Goal: among 12 crystals of space group Pmn2_1, find one with a transverse speed of sound of 2.82 km/s within 0.10 km/s. The transverse speed of sound is computed with PBEsol in VASP for one candidate after another.

Known values of the mean atomic mass for all candidates:

| candidate | mean atomic mass (u) |
|---|---|
| HfSnO4 | 60.2 |
| In2SeS | 85.2 |
| GaAlN2 | 31.2 |
| Cr2AsP | 52.5 |
| Zn2TeSe | 84.3 |
| FeAsI | 85.9 |
| In2PBr | 85.1 |
| FeSeS | 55.6 |
| AlGa2SbAs2 | 73.0 |
| GaAlP2 | 39.7 |
| HgCdSe2 | 117.7 |
| RuAsP | 69.0 |

Earlier results for crystals of space group Pmn2_1 show that those with a higher mean atomic mass mostly have a lower transverse speed of sound. This relation guides the choice among the candidates.

Starting with Zn2TeSe, I obtain a transverse speed of sound of 2.13 km/s. That is too low, so the next candidate should have a lower mean atomic mass. I chose AlGa2SbAs2, whose mean atomic mass is 73.0 u. It gives 2.76 km/s. That is within tolerance of the target, so this is the crystal the search was for.